Screening crystals that contain oxygen for density

The aim is a crystal among 11 crystals that contain oxygen whose density is 4.650 g/cm³, within 0.100 g/cm³. The density is obtained with HSE06 in the unnamed plane-wave code for one candidate after another. For each candidate, the mean atomic mass is known in advance:

| candidate | mean atomic mass (u) |
|---|---|
| WMoO6 (P4/n) | 47 |
| AlIrO4 (I4_1md) | 47 |
| Ca2TiPtO6 (I4/m) | 42 |
| BaSrZr2O6 (Imm2) | 50 |
| BaSrPb2O6 (Imm2) | 74 |
| Ta3VO10 (P1) | 54 |
| Sc2TaN3O (Immm) | 47 |
| Zr2SiGeO8 (I-4m2) | 34 |
| MgV2O6 (C2/m) | 25 |
| LuScTa2O8 (I-4m2) | 59 |
| LuAuO2 (P6_3/mmc) | 101 |

Earlier data on crystals that contain oxygen show that the density is mostly higher where the mean atomic mass is higher. This holds for crystals that contain oxygen and directs the search.

Ca2TiPtO6 comes first and gives a density of 6.152 g/cm³.

The result exceeds the target. MgV2O6, whose mean atomic mass is lower at 25 u, follows and gives 3.098 g/cm³.

The last two results, joined by a straight line, point to a mean atomic mass of about 34 u. Zr2SiGeO8, at 34 u, is the closest left and gives 5.033 g/cm³.

Expected range for the mean atomic mass: 25 u to 34 u, from the results so far and the search rule. Target: 4.650 g/cm³. No untried candidate falls inside this range. Nearest computed value: 5.033 g/cm³, for Zr2SiGeO8.